The task is to find, among 13 films that contain tantalum, one whose density of states near the Fermi level is 0.793 states/eV per atom to within 0.040 states/eV per atom. Each candidate is calculated in turn with PBEsol in Quantum ESPRESSO 7.5. Before the search, we gather the mean nearest-neighbour distance of each candidate from earlier calculations into a table.

```json
[
  {"candidate": "TaNbC2(100)", "crystal structure": "C2/m", "film": "11.0 Å", "mean nearest-neighbour distance (Å)": 2.164},
  {"candidate": "Ta2AlCu(110)", "crystal structure": "Pmmm", "film": "4.6 Å", "mean nearest-neighbour distance (Å)": 2.653},
  {"candidate": "TaNbC(11-20)", "crystal structure": "P3m1", "film": "4.7 Å", "mean nearest-neighbour distance (Å)": 2.092},
  {"candidate": "TaMn2Al(110)", "crystal structure": "Heusler", "film": "8.4 Å", "mean nearest-neighbour distance (Å)": 2.525},
  {"candidate": "TaNiSi(110)", "crystal structure": "half-Heusler", "film": "4.0 Å", "mean nearest-neighbour distance (Å)": 2.361},
  {"candidate": "Ta3Mo2B5(001)", "crystal structure": "–", "film": "8 Å, Mo at the surface", "mean nearest-neighbour distance (Å)": 2.045},
  {"candidate": "Ta2W2Mo3(110)", "crystal structure": "C2/m", "film": "8.7 Å", "mean nearest-neighbour distance (Å)": 2.630},
  {"candidate": "HfTa3(010)", "crystal structure": "Cmmm", "film": "4.7 Å", "mean nearest-neighbour distance (Å)": 2.736},
  {"candidate": "Ta2Co9W(0001)", "crystal structure": "R-3m", "film": "6.1 Å", "mean nearest-neighbour distance (Å)": 2.466},
  {"candidate": "ScTaPt2(010)", "crystal structure": "Amm2", "film": "4.4 Å", "mean nearest-neighbour distance (Å)": 2.603},
  {"candidate": "TaNb3N4(100)", "crystal structure": "Imm2", "film": "7.4 Å", "mean nearest-neighbour distance (Å)": 2.091},
  {"candidate": "TaNiB2(001)", "crystal structure": "Pnma", "film": "12.2 Å", "mean nearest-neighbour distance (Å)": 1.983},
  {"candidate": "TiTaW2(010)", "crystal structure": "–", "film": "9 Å, Ti at the surface", "mean nearest-neighbour distance (Å)": 2.680}
]
```

Among films that contain tantalum, a larger mean nearest-neighbour distance mostly goes with a higher density of states near the Fermi level, according to earlier results. This helps us choose the next candidate.

We start with TaNiSi(110). The calculation gives 1.472 states/eV per atom. Since the value is too high, we look for a smaller mean nearest-neighbour distance. TaNiB2(001), at 1.983 Å, gives 0.475 states/eV per atom. The linear estimate from the last two results is a mean nearest-neighbour distance of about 2.104 Å. We take TaNbC(11-20), whose mean nearest-neighbour distance of 2.092 Å is nearest, and obtain 0.805 states/eV per atom. Since this crystal meets the target, the search is finished after three runs.